At which biaxial strain in the (001) plane does the volume per atom of HfTi2TaSi4 (Pmmm) come to 15.140 Å³, within 0.030 Å³? PBEsol calculations in VASP were used to find out. The calculations could be set up at -1, 0, +1 and +2 % and at no other settings.

A first calculation at +2 % returned 15.499 Å³. Because stretching a crystal usually gives it more volume, and because the value so far was too high, the search continued with +1 %. This run gave 15.351 Å³. A straight-line estimate through the last two results gave roughly -0.4 %. Rounded to the nearest available setting, 0 %, this yielded 15.195 Å³. The step had not gone far enough. Going on to -1 % gave 15.046 Å³. The search was closed with no setting inside the tolerance. Results for -1 % and 0 %, which were neighbours in the available set, lay on either side of 15.140 Å³. 0 % gave the closer value, 15.195 Å³. A straight-line fit between them reached the target at approximately -0.4 %.